Candidates with a given formation energy from crystals that contain tungsten

Among 11 crystals that contain tungsten, one with a formation energy within 0.03 eV/atom of −0.70 eV/atom is sought. Calculations with PET-OMat-S in UPET are run for one candidate at a time.

Known values of mean atomic mass for all candidates are listed here.

| candidate | structure | mean atomic mass (u) |
|---|---|---|
| ZrWMo2Si4 | Pmm2 | 72 |
| NiPt3W | Cm | 166 |
| Ta3W5 | Pmmm | 183 |
| TiNbAl12W2 | I4/mmm | 52 |
| Ta3W2MoN6 | P3 | 91 |
| Ta2WMoN4 | Amm2 | 87 |
| Hf2W2CN3 | P-6m2 | 97 |
| TiCo6W | P-6m2 | 73 |
| TaCo4W | F-43m | 100 |
| TaW2 | CdI2 type | 183 |
| WAs2 | C2/m | 111 |

Within crystals that contain tungsten, earlier results point to a higher formation energy for those with a higher mean atomic mass, in most cases. This serves as a guide in the search. The search begins with TaW2, which gives −0.08 eV/atom. Too high. The search turns to Ta3W2MoN6, whose mean atomic mass of 91 u is lower, and finds −0.78 eV/atom. The last two results, joined by a straight line, point to a mean atomic mass near 102 u. Next is TaCo4W, whose mean atomic mass of 100 u is the closest remaining. The result is −0.10 eV/atom. With the result too high, Hf2W2CN3 follows, having a lower mean atomic mass of 97 u. It gives −0.72 eV/atom. Here the search is complete. This is the crystal that matches −0.70 eV/atom.